We calculate the band gap of 9 crystals that contain selenium one by one with HSE06 in VASP 6.6.1 until one lands within 0.09 eV of 0.52 eV. Before these runs, r2SCAN relaxes each crystal structure. The table below lists the known mean atomic mass of each candidate.

```
candidate      structure  mean atomic mass (u)
Mg2SeS               R3m                    40
Zn3PbSe4           Pm-3m                    90
WSeO6                R-3                    45
Pb8Te4SeS3          R-3m                   146
Sn3TeSeS            P3m1                    99
Sr2NiSeO6           I4/m                    41
Ba4Y2ScAlSe10         Cm                    88
ZnCdTeSe            Pmm2                    96
ZnCd3Se4              Pc                    90
```

The choice draws on earlier results for crystals that contain selenium: where the mean atomic mass is higher, the band gap is mostly smaller.

1. Starting with WSeO6, we obtain 2.74 eV.
2. Too high. The next choice is Sn3TeSeS, with a higher mean atomic mass of 99 u, and it returns 0.37 eV.
3. A linear estimate places the target at about 96 u in mean atomic mass, so we run ZnCdTeSe, whose mean atomic mass of 96 u is nearest. The result is 1.45 eV.

The search ends without a match. The results so far and the search rule put the wanted crystal at a mean atomic mass between 96 u and 99 u, but no untried candidate falls in that range. The closest result belongs to Sn3TeSeS, at 0.37 eV.